# PbF2 (fluorite): isotropic strain needed for a given width of the top valence band

Target: width of the top valence band of 2.70 eV for PbF2 (fluorite), within 0.04 eV. Setting to vary: isotropic strain. Calculations with PBEsol in the unnamed plane-wave code. We can compute at -3, -2.5, -1, 0 and +2.5 % and at no other settings.

At 0 % the value is 2.08 eV. Too low. One run does not show which way to go. Second run at -1 %: 2.28 eV. A line through the last two points hits the target near -3.10 %. Closest option is -3 %. Got 2.72 eV. Target met. -3 % gives 2.72 eV. Total: three runs.